Progress on matching a set mean nearest-neighbour distance among crystals with the wurtzite structure

We have been working through 12 crystals with the wurtzite structure to find one with a mean nearest-neighbour distance of 1.88 Å, within 0.03 Å, by calculating the mean nearest-neighbour distance of each candidate in turn with rSCAN in GPAW 26.7.0. We started from the known mean atomic mass of all candidates, given in the table below.

<table>
<tr><th>candidate</th><th>mean atomic mass (u)</th></tr>
<tr><td>ZnSe</td><td>72.2</td></tr>
<tr><td>MgTe</td><td>76.0</td></tr>
<tr><td>AlAs</td><td>51.0</td></tr>
<tr><td>GaAs</td><td>72.3</td></tr>
<tr><td>CdSe</td><td>95.7</td></tr>
<tr><td>InAs</td><td>94.9</td></tr>
<tr><td>InP</td><td>72.9</td></tr>
<tr><td>SnC</td><td>65.4</td></tr>
<tr><td>MgSe</td><td>51.6</td></tr>
<tr><td>AlN</td><td>20.5</td></tr>
<tr><td>AlP</td><td>29.0</td></tr>
<tr><td>GeC</td><td>42.3</td></tr>
</table>

Since earlier work on crystals with the wurtzite structure found that a higher mean atomic mass usually accompanies a larger mean nearest-neighbour distance, the candidates were chosen with this in mind. We began with SnC and obtained a mean nearest-neighbour distance of 2.18 Å. Since the value lay above the target, the next candidate was GeC, which has a lower mean atomic mass of 42.3 u, and its calculation returned 1.98 Å. Drawing a straight line through the two most recent results points to a mean atomic mass of roughly 30.7 u. Among the candidates left, AlP lies closest, at 29.0 u, and its calculation returned 2.37 Å. The calculation for AlP did not follow the rule of thumb and led away from the target, so the mean atomic mass cannot be the whole story. We pressed on with the remaining candidates. Since the value lay above the target, the next candidate was AlN, which has a lower mean atomic mass of 20.5 u, and its calculation returned 1.89 Å. The search therefore stopped with this crystal as the one being looked for.